### Choosing the biaxial strain in the (0001) plane that gives CdZnS2 (P3m1) a wanted maximum zone-centre phonon frequency without LO shift

We want the biaxial strain in the (0001) plane at which CdZnS2 (P3m1) has a maximum zone-centre phonon frequency without LO shift of 311.4 cm⁻¹, give or take 0.6 cm⁻¹. To find it we run PBE calculations with VASP. Now, runs can be done at 0, +1.5, +3 and +4.5 %, but not at any other setting.

The first run is at 0 %, and it comes out at 320.2 cm⁻¹.

The first run lay at the limit of the available settings, and its value is too high. Of the settings left, +3 % is taken next. The result is 311.8 cm⁻¹. That is within the tolerance of the target, so the search stops here.